### Finding the biaxial strain in the (0001) plane at which GaIn3Se3S (P3m1) reaches a target band gap

We sought the biaxial strain in the (0001) plane at which the band gap of GaIn3Se3S (P3m1) reaches 0.402 eV, within 0.030 eV, using revPBE+D3(BJ) calculations in GPAW. Prior to these calculations, all structures were relaxed with PBE+D3(BJ). Within this study, runs can be made at -1.5, -0.75, 0, +0.75 and +1.5 % and at no other setting.

The first run, at 0 %, gives 0.545 eV.
A second run at -0.75 %, made because the first value was too high and the direction not yet known, yields 0.690 eV.
At +0.75 %, the setting closest to the linear estimate of +0.74 %, the result is 0.402 eV.
This lies within the tolerance, and the search for 0.402 eV ended after three runs.